### Tuning MgCdSe2 (R3m) to a chosen maximum zone-centre phonon frequency without LO shift by varying the biaxial strain in the (10-10) plane

Our aim is a maximum zone-centre phonon frequency without LO shift of 270.5 cm⁻¹ for MgCdSe2 (R3m), within 0.5 cm⁻¹. The setting to vary is the biaxial strain in the (10-10) plane, and each run is a PBE calculation in VASP 6.6.1. Runs can be done at -1, -0.5, 0, +0.5 and +1 %, but not at any setting in between or beyond.

We start at 0 % and get 269.2 cm⁻¹. Since the result is too low and the direction is not yet known, we make a second run at +0.5 %. The result is 266.9 cm⁻¹. A linear estimate from the last two runs points to about -0.28 %. We use -0.5 %, the nearest setting we can run, and obtain 271.6 cm⁻¹. The search ends without a match. The neighbouring settings -0.5 % and 0 % give results on either side of 270.5 cm⁻¹, and neither falls within the tolerance. Closest is -0.5 %, at 271.6 cm⁻¹. Drawing a straight line between them puts the target at roughly -0.27 %.

Here is the full list of runs, kept in the order in which we made them.

| strain (%) | max. phonon at Γ, no LO shift (cm⁻¹) |
|---|---|
| 0 | 269.2 |
| 0.5 | 266.9 |
| -0.5 | 271.6 |